Goal: find the biaxial strain in the (111) plane at which the density of PdSe2 (Pa-3) reaches 6.962 g/cm³, within 0.010 g/cm³. We run PBE calculations in CP2K. The setup allows runs at -0.8, 0, +0.8 and +1.6 % and at no other settings.

At -0.8 % the calculation returns 7.078 g/cm³. We know that stretching a crystal usually lowers its density. With the value too high, the next setting is 0 %, and it returns 7.029 g/cm³.

From the last two runs a straight line gives roughly +1.09 %. We take +0.8 % as the nearest setting. Result: 6.980 g/cm³. The value moves toward the target but does not reach it, so we go further to +1.6 %: 6.932 g/cm³. No setting meets the target. The neighbouring settings +0.8 % and +1.6 % bracket 6.962 g/cm³, yet both miss the tolerance. +0.8 % comes closest at 6.980 g/cm³, and linear interpolation puts the target near +1.10 %.

Below, every run from this note appears in the order of execution.

\begin{tabular}{lr}
\hline
strain (\%) & density (g/cm³) \\
\hline
-0.8 & 7.078 \\
0 & 7.029 \\
0.8 & 6.980 \\
1.6 & 6.932 \\
\hline
\end{tabular}